**Finding the biaxial strain in the (110) plane at which CuRh2Se4 (spinel) reaches a target volume per atom**

Finding the biaxial strain in the (110) plane at which the volume per atom of CuRh2Se4 (spinel) is 19.15 Å³, within 0.01 Å³, took several PBEsol calculations in VASP 6.6.1, which I describe below. I should add that I can only run the calculations at -1, -0.5, 0, +0.5 and +1 % and at nothing in between.

My starting point was 0 %, and the result there was 19.10 Å³. The value so far was too low, and since stretching a crystal usually gives it more volume, the next setting had to lie on the side that corrects this. I chose +0.5 %, which gave 19.16 Å³. Since this lies within the tolerance, the search was complete after two runs. Exactly 19.15 Å³ would lie at about +0.417 %, going by an interpolation between the runs.